## Finding the thickness of a film with (10-10) faces at which HfNbAlC (P-3m1) has a desired work function

To establish the thickness of a film with (10-10) faces at which the work function of HfNbAlC (P-3m1) equaled 3.939 eV to within 0.007 eV, a series of r2SCAN calculations was run in the unnamed code. The geometries were taken from an earlier relaxation with PBE. Only the settings 5.5, 8.3, 11.1 and 13.9 Å were available for the calculations.

The first run, at 8.3 Å, gave 4.008 eV.
The value so far was too high, so a second calculation was performed at 11.1 Å to determine the direction. This gave 3.936 eV.
This value fell within the tolerance, so the search was concluded after two runs.